The search covers 10 crystals with the zinc-blende structure. Target: a density of 6.69 g/cm³, within 0.10 g/cm³. Each candidate is calculated in turn, with SevenNet-l3i5 in SevenNet.

For every candidate, the mean atomic mass is already known:

| candidate | mean atomic mass (u) |
|---|---|
| GaSb | 95.7 |
| BeSe | 44.0 |
| HfC | 95.3 |
| GaN | 41.9 |
| ZnS | 48.7 |
| NaS | 27.5 |
| CuS | 47.8 |
| InBi | 161.9 |
| InN | 64.4 |
| SiGe | 50.4 |

Earlier results for crystals with the zinc-blende structure show a trend. Those with a higher mean atomic mass mostly have a higher density. This guides the choice.

The opening candidate, GaN, yields 5.91 g/cm³. The value lies below the target. A candidate with a higher mean atomic mass is needed. SiGe, at 50.4 u, gives 3.82 g/cm³. The rule of thumb fails for SiGe. The result moved away from the target. The mean atomic mass is only a partial guide. As the result falls short of the target, we turned to GaSb, whose mean atomic mass is higher (95.7 u). The calculated value is 5.42 g/cm³. This undershoots. The search turns to InBi, whose mean atomic mass is higher at 161.9 u. The result is 6.67 g/cm³. This is the crystal that was looked for. The search took four runs.